## Screening films that contain aluminium for a target work function

The search looks among 13 films that contain aluminium for one with a work function of 3.71 eV, to within 0.04 eV. Candidates are calculated one after the other with PBE in VASP. For each candidate, the mean nearest-neighbour distance is already known from earlier calculations:

| candidate | crystal structure | film | mean nearest-neighbour distance (Å) |
|---|---|---|---|
| Al3PtIr(11-20) | P3m1 | 8.4 Å | 2.506 |
| AlIn2P3(10-10) | P-3m1 | 13.2 Å | 2.543 |
| Al3Ni2Cu2(001) | C2/m | 11.7 Å | 2.444 |
| MgAl(10-10) | R-3m | 5.3 Å | 2.834 |
| HfAl2Pd3(001) | – | 7 Å, Hf at the surface | 2.573 |
| Al2AgPd(110) | Heusler | 8.9 Å | 2.648 |
| LaAl2Pb2(10-11) | P-3m1 | 10.9 Å | 2.946 |
| Al2CoPt(110) | P4/mmm | 4.2 Å | 2.510 |
| AlNi3Ge2(100) | – | 8 Å, Al at the surface | 2.363 |
| AlCo2Cu2(001) | I4/mmm | 21.9 Å | 2.461 |
| Na3Al2Hg4(10-10) | – | 14 Å, Al at the surface | 2.981 |
| LiAl3(100) | I4/mmm | 10.1 Å | 2.803 |
| AlPt(001) | P2_13 | 7.4 Å | 2.546 |

Among films that contain aluminium, a larger mean nearest-neighbour distance has mostly gone with a smaller work function in earlier results, and the search uses this as a guide.

1. First, MgAl(10-10) is calculated. Its work function is 3.92 eV.
2. Since the value is too high, the search turns to a larger mean nearest-neighbour distance, choosing LaAl2Pb2(10-11) (2.946 Å). It gives 3.74 eV.

Since the value is within the tolerance, this crystal is the answer, and no further crystals need to be checked.